Matching a target formation energy within crystals of space group I4/mcm that contain oxygen

The question is which of 12 crystals of space group I4/mcm that contain oxygen has a formation energy of -2.81 eV/atom, within 0.08 eV/atom. The formation energy is calculated with PBE in GPAW, one candidate at a time. The mean nearest-neighbour distance of each candidate is known from earlier calculations. The values are listed below.

| candidate | mean nearest-neighbour distance (Å) |
|---|---|
| SrRuO3 | 2.1133 |
| SrCu2P2O6 | 1.7533 |
| LuYO3 | 2.1976 |
| MgZrO3 | 2.1184 |
| SrCu2B2O6 | 1.6021 |
| SrAl2Cu2O6 | 1.8519 |
| YAlO3 | 1.9804 |
| CaTiO3 | 2.0597 |
| SrHfO3 | 2.2019 |
| MnCdO3 | 1.9928 |
| SrTiO3 | 2.1144 |
| SrZrO3 | 2.2060 |

Earlier results for crystals of space group I4/mcm that contain oxygen show a trend. Those with a larger mean nearest-neighbour distance mostly have a lower formation energy. This guides the choice of candidates.

1. Run 1: SrRuO3. Result: -1.77 eV/atom.
2. Since the value is too high, SrHfO3 follows. Its mean nearest-neighbour distance of 2.2019 Å is larger. The calculation gives -3.32 eV/atom.
3. A linear estimate from the last two results gives a mean nearest-neighbour distance of about 2.1727 Å. The closest remaining candidate is LuYO3, with 2.1976 Å. Its result is -3.14 eV/atom.
4. The result falls short. The search moves to a smaller mean nearest-neighbour distance. The candidate is MgZrO3, at 2.1184 Å. The result is -2.77 eV/atom.

The tolerance is met. This crystal is the result of the search.